Among 11 crystals that contain zirconium, we look for one whose density comes to 7.670 g/cm³, allowing 0.100 g/cm³ either way. We calculate the density with PBE+D3(BJ) in VASP, one crystal at a time. Before we start, it helps to look at the known mean atomic mass of each candidate, listed below.

| candidate | structure | mean atomic mass (u) |
|---|---|---|
| ZrPtAs2Cl2 | P2/m | 84.5 |
| ZrTi2Se5S | P3m1 | 68.2 |
| ZrAg2WS4 | P3m1 | 77.4 |
| ZrTiSeS3 | P3m1 | 52.4 |
| Zr2W2Se5S3 | P3m1 | 86.8 |
| ZrSe3 | P2_1/m | 82.0 |
| Zr3SeS5 | P3m1 | 57.0 |
| ZrPt3Se8 | C2/m | 109.0 |
| ZrTiS6 | Pm | 41.4 |
| Zr2Sn2Se3S5 | Pm | 68.1 |
| ZrVSe2S2 | P-3m1 | 60.7 |

Among crystals that contain zirconium, a higher mean atomic mass mostly goes together with a higher density, as earlier results show. This gives us a useful hint for choosing the next candidate.

We begin the search with ZrTiSeS3. The result is 4.213 g/cm³. Too low, so next comes Zr2W2Se5S3 with a higher mean atomic mass of 86.8 u, giving 6.864 g/cm³. Too low. So the next pick has a higher mean atomic mass. ZrPt3Se8, with 109.0 u, gives 8.481 g/cm³. The search has now run its course without finding the crystal it was looking for. Based on the results and the rule we followed, the mean atomic mass of that crystal should lie between 86.8 u and 109.0 u. The remaining candidates all lie outside this range. For reference, the closest result was that of Zr2W2Se5S3, at 6.864 g/cm³.